At which biaxial strain in the (0001) plane does the band gap of AlInP2 (R3m) reach 0.79 eV, within 0.03 eV? This is determined by calculations with TPSS in VASP 6.6.1. No settings other than -4.5, -3, -1.5 and 0 % were considered in the calculations.

The value obtained in the first run, at 0 %, is 1.43 eV.

The extreme setting used first gave too high a value. Consequently, only the settings on one side were left to be tried, and the run with −1.5 % followed, yielding 1.26 eV.

A linear estimate through the last two results gives about −5.6 %. The closest available setting, −4.5 %, is used next and yields 0.79 eV.

The target 0.79 eV is thereby reached within the tolerance, and no further runs were made.

In the table below, the runs described above are given in chronological order.

| strain (%) | band gap (eV) |
|---|---|
| 0 | 1.43 |
| −1.5 | 1.26 |
| −4.5 | 0.79 |